# Finding the share of In replaced by Ga that gives InAs (zinc blende) a chosen transverse speed of sound

The aim here is a transverse speed of sound of 2.426 km/s for InAs (zinc blende), to within 0.030 km/s, by adjusting the share of In replaced by Ga. Each trial is a calculation with PET-OMat-S in UPET 0.3.1. Only the following settings can be computed: 0, 25, 50, 75 and 100 %.

A first calculation at 75 % yields 2.502 km/s. That is too high, and a single run does not show which way to move, so a second run is made at 100 %. It gives 2.753 km/s. Since the last change made things worse, the next run goes the other way, to 25 %. The result is 2.262 km/s. If the result changed in a straight line, the target would lie at about 50 %. The run at 50 %, the nearest available setting, gives 2.361 km/s. Here the search comes up empty. The results for 50 % and 75 % lie on either side of 2.426 km/s, and there is no setting between them to try. Neither is within the tolerance, though 50 % is the closer one, with 2.361 km/s. Joining the two results with a straight line gives an estimate of about 62 %.